# Tuning the lattice parameter a of Si2GeN4 (P2_1/m) by pressure

We searched for the pressure that brought the lattice parameter a of Si2GeN4 (P2_1/m) to 7.6233 Å, to within 0.0090 Å, using PBEsol calculations in VASP 6.6.1. Only a fixed set of settings was available for the simulations: 0, 5, 10 and 15 GPa.

The initial run was made at 0 GPa and gave 7.7417 Å. The value so far was too high. Since pressure usually shortens the lattice parameters, the next run used 5 GPa, which gave 7.6776 Å. A linear estimate from the last two runs put the target near 9.2 GPa, so the run was made at 10 GPa, the closest setting available. It gave 7.6175 Å. With that, the target of 7.6233 Å was met, and the search stopped.